We seek the strain along [001] under uniaxial stress at which the mean nearest-neighbour distance of FeNi (P4/mmm) comes to 2.4863 Å, within 0.0010 Å. Each run is a calculation with MACE-MPA-0 in MACE. The settings open to calculation are 0, +1, +2 and +3 %.

The search starts at 0 %, where the value is 2.5087 Å. The opening run sat at one end of the range of settings. Its value is too high. This leaves only the settings on one side. The search continues with +1 %, which yields 2.5006 Å. By a linear estimate, the target lies at about +2.8 %. The closest setting we can use is +3 %, which gives 2.4858 Å. The tolerance is satisfied. The search therefore ends.